The question now is which of 12 crystals of space group Pm has a longitudinal speed of sound of 6.5 km/s, to within 0.1 km/s. I calculate the longitudinal speed of sound with SevenNet-l3i5 in SevenNet, one candidate at a time. I start from the mean nearest-neighbour distance of the candidates, which is known from earlier calculations:

| candidate | mean nearest-neighbour distance (Å) |
|---|---|
| Ga4In2Sb3As2P | 2.5570 |
| Mg3PbTe2Se2 | 2.7205 |
| Ni3IrSi3Ge | 2.3350 |
| Fe2TeS3 | 2.2769 |
| Ga4In2SbAs4P | 2.4990 |
| CoNi2RuB4 | 1.9655 |
| Fe2Te3S | 2.3858 |
| Ba3SrZr4O12 | 2.2527 |
| Pd3PtGe4 | 2.5129 |
| Nb3Al3N8 | 1.9150 |
| GaInAsN | 2.1811 |
| Al4PN3 | 1.9571 |

I rely on a pattern seen earlier for crystals of space group Pm: those with a larger mean nearest-neighbour distance mostly show a lower longitudinal speed of sound.

My first choice is Fe2TeS3, with a result of 5.6 km/s.

That is too low, so I turn to a crystal with a smaller mean nearest-neighbour distance: GaInAsN, at 2.1811 Å. It gives 4.1 km/s.

The rule of thumb does not hold for GaInAsN, whose result moved away from the target. Evidently the mean nearest-neighbour distance is not everything. The search goes on. Since the value lies below the target, I choose a crystal with a smaller mean nearest-neighbour distance. This is Nb3Al3N8 (1.9150 Å), which gives 6.5 km/s.

That meets the target 6.5 km/s within the tolerance, so the search ends with this crystal.